To find the biaxial strain in the (001) plane that brings the mean nearest-neighbour distance of BaTiO3 (P4mm) to 2.087 Å (within 0.001 Å), I ran a series of PW91 calculations with SIESTA 5.4.2. The settings available are -1, -0.5, 0, +0.5 and +1 %. No other values can be run.

The run at 0 % is the starting point, and it yields 2.098 Å. The value so far is too high. Since stretching a crystal usually moves its atoms apart, the next setting to try is −0.5 %, and that gives 2.092 Å. From the last two results, a straight line hits the target at roughly −0.92 %. The nearest setting, −1 %, gives 2.087 Å. The result is within the tolerance around the target, which ends the search after three runs.